Selecting among films that contain tellurium by ionisation energy

Among 11 films that contain tellurium, we seek one whose ionisation energy is 5.75 eV within 0.03 eV, calculating candidates one by one with PBE in VASP. Geometries come from a separate, earlier relaxation with PBEsol.

Earlier calculations provide the band gap of all candidates, as summarized below.

\begin{tabular}{lrrr}
\hline
candidate & crystal structure & film & band gap (eV) \\
\hline
ZnCdTe2(11-20) & – & 9 Å, Te at the surface & 1.64 \\
PbTe(110) & rock salt & 11.5 Å & 0.27 \\
ZnCdHgTe3(010) & Imm2 & 9.0 Å & 1.17 \\
Zn3TeSe2(10-10) & – & 10 Å, Te at the surface & 1.16 \\
ZrGeTe4(110) & Cmc2\_1 & 11.5 Å & 0.50 \\
GeSnTeSe(010) & Cm & 6.3 Å & 0.49 \\
Sc2GeTe3Se(100) & Imm2 & 14.3 Å & 0.37 \\
Cd5TeSeS3(11-20) & R3m & 4.2 Å & 2.05 \\
ZnTe(11-20) & wurtzite & 12.8 Å & 1.89 \\
MgZnCdTe3(10-10) & P6\_3mc & 11.6 Å & 1.61 \\
Pb5Te2S3(11-20) & R-3m & 8.6 Å & 1.05 \\
\hline
\end{tabular}

The choice is guided by earlier results for films that contain tellurium: in these, a larger band gap mostly comes with a higher ionisation energy.

ZnCdHgTe3(010) comes first and gives 5.02 eV.

Since the result falls short of the target, the next choice is Cd5TeSeS3(11-20), whose band gap of 2.05 eV is larger. It yields 5.73 eV.

This is the crystal sought, and the search ends.